We sought the biaxial strain in the (111) plane at which Li2Se (antifluorite) had a density of 2.89 g/cm³, within 0.01 g/cm³, and answered the question with PBEsol in GPAW. Calculations could be performed at -2, -1, 0, +1 and +2 %, and at these settings alone.

At -1 %, the first calculation yielded 2.93 g/cm³. The value obtained so far was too high. Since stretching a crystal usually lowers its density, the next run used +1 %, which gave 2.84 g/cm³. A linear estimate from the last two runs placed the target near -0.1 %. The run was made at the nearest available setting, 0 %, and gave 2.89 g/cm³. It fell within the tolerance, so the search stopped at this point.